Here we search for the biaxial strain in the (0001) plane that brings the band gap of ZrHfSe3S (P3m1) to 0.37 eV, to within 0.01 eV. Each trial is a calculation with PBE+D3(BJ) in GPAW. Only -1.5, 0, +0.75 and +1.5 % are available as settings for the runs, and any answer must be chosen from among them.

Our first calculation, at 0 %, yields 0.23 eV. The value falls short of the target, but we need a second point to see the trend. At +1.5 % we obtain 0.37 eV. The result lies within the tolerance, which means the search is finished. Reaching 0.37 eV took two runs.